### A target density for MgZnO2 (P4/mmm) and the biaxial strain in the (001) plane that yields it

The task is to find the biaxial strain in the (001) plane at which MgZnO2 (P4/mmm) has a density of 5.180 g/cm³. A deviation of 0.007 g/cm³ is allowed. Each run uses WC in Quantum ESPRESSO 7.5. The runs are limited to -0.75, 0, +0.75 and +1.5 %.

At 0 %, the first run gives 5.273 g/cm³. So far the result is too high. Since stretching a crystal usually lowers its density, we move to +0.75 %. The result is 5.230 g/cm³. A linear estimate from the last two runs points to about +1.62 %. We take the nearest setting, +1.5 %. The result is 5.184 g/cm³. The value lies within the tolerance. We stop after three runs.